In this exercise I search 11 crystals that contain beryllium for an electronic permittivity of 3.243, within 0.100, calculating one candidate at a time with r2SCAN+D3(BJ) in the unnamed plane-wave code. From earlier calculations I already know the band gap of every candidate:

```
candidate	structure	band gap (eV)
Zn3BeSe4	P-43m	2.562
BeI2	Ibam	4.300
ZnBe3Se4	P-43m	3.134
BeO	P4_2/mnm	8.185
BeTe	zinc blende	2.329
ZnBeSe2	P-4m2	3.090
BeSe	zinc blende	3.088
Be2I3Br	Cm	4.589
BeBr2	Ibam	5.955
Be2IBr3	Cm	5.424
BeIBr	Ima2	4.974
```

Earlier results for crystals that contain beryllium show that those with a larger band gap mostly have a lower electronic permittivity. I use this to choose the next candidate. The first candidate is BeTe, and its electronic permittivity comes out as 6.917. The result is above the target. I therefore choose Be2IBr3, with a larger band gap of 5.424 eV, and get 3.089. A straight line through the last two results puts the target at a band gap of about 5.299 eV. Of the candidates left, BeIBr comes nearest (4.974 eV), and it gives 3.250. It matches the target of 3.243 within the tolerance, so this is the crystal I was looking for.